# Target maximum zone-centre phonon frequency without LO shift within a set of crystals of space group Pm

This report tracks a search among 10 crystals of space group Pm for a maximum zone-centre phonon frequency without LO shift of 521.8 cm⁻¹ within 6.0 cm⁻¹, using PET-OMAD-S in UPET, one candidate per run. The mean atomic mass of each candidate is already known:

```
candidate    mean atomic mass (u)
AlIn7N8                      58.9
GaSbAs2                      85.3
Pd3Pt5Si8                    95.0
AlIn3As3P                    78.4
PdPtSiGe                    100.6
Al4SbAs2P                    51.3
HfPt3Si4                    109.5
Be3CdTe2Se2                  69.1
ZrTi3Si3Ge                   49.0
Ti3VSi4                      38.4
```

Among crystals of space group Pm, a higher mean atomic mass has mostly gone with a lower maximum zone-centre phonon frequency without LO shift in earlier results, and the choice follows this.

The first candidate is Pd3Pt5Si8, with a maximum zone-centre phonon frequency without LO shift of 402.2 cm⁻¹.

The result is below the target, so the next candidate has a lower mean atomic mass. Be3CdTe2Se2, at 69.1 u, gives 524.1 cm⁻¹.

With the target, 521.8 cm⁻¹, met, this is the crystal sought. The search ends after two runs.